Our target is a density of states near the Fermi level of 0.48 states/eV per atom, within 0.02 states/eV per atom, among 10 films with (11-20) faces that contain tellurium. The density of states near the Fermi level is calculated one crystal at a time with PBEsol in GPAW.

Here is the mean nearest-neighbour distance for each candidate, taken from earlier calculations.

| candidate | crystal structure | film | mean nearest-neighbour distance (Å) |
|---|---|---|---|
| CdSnTe2(11-20) | R-3m | 6.5 Å | 2.900 |
| AlAuTe2(11-20) | R3m | 6.7 Å | 2.607 |
| ZnCrTe2(11-20) | R-3m | 3.9 Å | 2.586 |
| MnCdTe2(11-20) | P-3m1 | 6.2 Å | 2.716 |
| PtTeSe(11-20) | P3m1 | 7.8 Å | 2.511 |
| ZnCoTe2(11-20) | R3m | 6.2 Å | 2.473 |
| Cd2SnTeSe2(11-20) | P3m1 | 6.3 Å | 2.728 |
| PdTeSe(11-20) | P3m1 | 7.8 Å | 2.552 |
| CrFeTeSe(11-20) | P3m1 | 7.7 Å | 2.433 |
| PtTe2(11-20) | CdI2 type | 6.1 Å | 2.611 |

Earlier results give a guide for films with (11-20) faces that contain tellurium: when the mean nearest-neighbour distance is larger, the density of states near the Fermi level is mostly lower.

First up is CrFeTeSe(11-20), with a density of states near the Fermi level of 0.80 states/eV per atom. Too high, so we move to a larger mean nearest-neighbour distance and try AlAuTe2(11-20) (2.607 Å), which gives 0.28 states/eV per atom. The last two results, joined by a straight line, suggest a mean nearest-neighbour distance of about 2.540 Å. Nearest among the rest is PdTeSe(11-20) with 2.552 Å, and it comes out at 0.54 states/eV per atom. By a linear estimate, the target should sit at a mean nearest-neighbour distance near 2.565 Å. So we try ZnCrTe2(11-20), whose mean nearest-neighbour distance of 2.586 Å is closest, and obtain 0.40 states/eV per atom. Let's close this search. Our rule and the runs so far tell us the right crystal should sit between 2.552 Å and 2.586 Å in mean nearest-neighbour distance. There is no remaining candidate in that interval. Of everything we computed, PdTeSe(11-20) came closest, with 0.54 states/eV per atom.